The goal is a crystal with an ionisation energy of 5.352 eV. A deviation of up to 0.030 eV is accepted. There are 12 films that contain antimony to choose from. We calculate them one by one with r2SCAN in VASP 6.6.1. The crystal structures had been relaxed with PBE before these calculations.

Earlier calculations provide the band gap for each candidate, as listed in the table.

```
candidate          crystal structure                    film  band gap (eV)
CdSb(001)                       Pbca                   8.7 Å            1.0
Al6SbAs4P(010)                    Cm                  18.4 Å            1.1
NaSbO3(10-11)                    R-3                   9.0 Å            2.3
AlIn2Sb2As(11-20)               P3m1                   6.7 Å            0.6
Al5SbAs3P(010)                  Imm2                   4.1 Å            1.7
Al2GaSb3(11-20)                 P3m1                   8.8 Å            1.0
In2SbAs(11-20)                  P3m1                   9.0 Å            1.2
GaSb(110)                          –  9 Å, Sb at the surface            0.7
InSb(110)                          –  9 Å, Sb at the surface            1.0
BSb(110)                           –  8 Å, Sb at the surface            0.4
AlGaSbAs(11-20)                  R3m                  10.6 Å            0.8
GaIn2SbP2(11-20)                P3m1                   6.4 Å            0.7
```

Earlier work on films that contain antimony shows a trend. A larger band gap mostly comes with a higher ionisation energy. The next candidate is chosen with this in mind. First comes Al2GaSb3(11-20). Its result is 4.991 eV. This is too low. So a crystal with a larger band gap is next: In2SbAs(11-20), with a band gap of 1.2 eV. It gives 5.123 eV. By a straight line through the last two results, the target needs a band gap of about 1.5 eV. We pick Al5SbAs3P(010), whose band gap of 1.7 eV is closest. It gives 5.269 eV. Since the result is too low, NaSbO3(10-11) comes next. Its band gap of 2.3 eV is larger. The calculation gives 6.600 eV. The search ended without a match. The results so far and the search rule place the wanted crystal at a band gap between 1.7 eV and 2.3 eV. No untried candidate falls in that range. The closest result was that of Al5SbAs3P(010), at 5.269 eV.